## Searching among crystals that contain iodine for a given band gap

Among 15 crystals that contain iodine, one is sought whose band gap equals 3.140 eV to within 0.100 eV. Candidates are calculated one by one with PBEsol in CP2K.

For each candidate, the formation energy is already available from previous calculations.

| candidate | formation energy (eV/atom) |
|---|---|
| CsTiICl2 (P4/mmm) | -1.51 |
| CsKIBr (P4mm) | -1.74 |
| InPbI3 (Cmcm) | -0.73 |
| Cu2ICl (R-3m) | -0.08 |
| SrTlI3 (Cmcm) | -1.42 |
| KSnI3 (cubic perovskite) | -1.06 |
| Zn2PI (R-3m) | -0.18 |
| Rb12IBr10Cl (C2/m) | -1.89 |
| Ag10P2S8ICl3 (Cm) | -0.29 |
| CsTiI3 (cubic perovskite) | -1.17 |
| CsSnIBrCl (Pmm2) | -1.35 |
| In3IBr2 (P-6m2) | -0.67 |
| KCdI3 (cubic perovskite) | -1.05 |
| CsSnI2Br (Pmmm) | -1.21 |
| Sr2I2O (Cmmm) | -2.08 |

In earlier results for crystals that contain iodine, the formation energy and the band gap mostly move in opposite directions: a higher formation energy comes with a smaller band gap. The search uses this.

Starting with CsKIBr, the result is 3.835 eV. A value above the target calls for a higher formation energy. The choice is SrTlI3, whose formation energy is -1.42 eV/atom, and its result is 3.090 eV. The search is complete. This crystal is the one that was looked for.